Choice of a crystal with a prescribed maximum zone-centre phonon frequency without LO shift from crystals of space group R3

Among 11 crystals of space group R3, one with a maximum zone-centre phonon frequency without LO shift of 338.1 cm⁻¹, within 3.0 cm⁻¹, was sought by calculating candidates in sequence with the unnamed code and PBE.

For each candidate, the mean nearest-neighbour distance was already available from earlier calculations. These values are as follows.

```
candidate,mean nearest-neighbour distance (Å)
ScGa3O6,1.964
Li2TaSbO6,1.981
LuAlGa2O6,1.952
YScAlBiO6,2.050
Sc2AlInO6,1.997
Ge3Sn3P8,2.421
Ti2CdGeO6,1.967
Ti2ZnGeO6,1.934
Hf2FeCuO6,2.040
LuScAlBiO6,2.043
Sc3GaIn2N6,2.064
```

Earlier results show a tendency among crystals of space group R3: a larger mean nearest-neighbour distance mostly goes with a lower maximum zone-centre phonon frequency without LO shift. This served as a guide for the choice. I began with Li2TaSbO6, which gave 814.5 cm⁻¹. With the result too high, a larger mean nearest-neighbour distance was called for, and Ge3Sn3P8 (2.421 Å) came next, giving 339.9 cm⁻¹. That places the crystal within the tolerance, and the search among the candidates ended there.